**Finding a chosen volume per atom among crystals of four elements**

Which of these 12 crystals of four elements has a volume per atom of 26.470 Å³, within 0.700 Å³? The volume per atom is calculated with PET-OMat-S+D3(BJ) in UPET 0.3.1, one candidate at a time. Below is the mean atomic mass of each candidate, known beforehand.

| candidate | structure | mean atomic mass (u) |
|---|---|---|
| K3TaNb2O9 | Cmmm | 41.87 |
| Cd4Te2SeS | Pmm2 | 101.98 |
| MgAlSe2I | P2/m | 67.23 |
| Sc2Al3B3N8 | Pm | 19.71 |
| K3LiCr2O8 | P-3m1 | 25.44 |
| AlInTeSe | Pm | 87.09 |
| Ga4Te2SeS | P3m1 | 80.64 |
| ScAlGa2N4 | Pm | 33.43 |
| SbPN2Cl4 | Cm | 40.32 |
| Y2Sc2InN5 | R3m | 45.26 |
| Sr2TaInO6 | C2/m | 56.70 |
| YSc2AlN4 | P4/mmm | 32.73 |

In earlier results for crystals of four elements, the ones with a higher mean atomic mass mostly had a larger volume per atom as well. This serves as a guide for the search. Starting with Y2Sc2InN5, the calculation gives 12.754 Å³. That is below the target. Next comes AlInTeSe, with a higher mean atomic mass of 87.09 u, and it gives 29.549 Å³. Drawing a straight line through the two latest results, the target should lie near a mean atomic mass of 79.42 u. The closest remaining candidate is Ga4Te2SeS (80.64 u), which yields 26.439 Å³. That is close enough to 26.470 Å³, which makes this the crystal the search was after.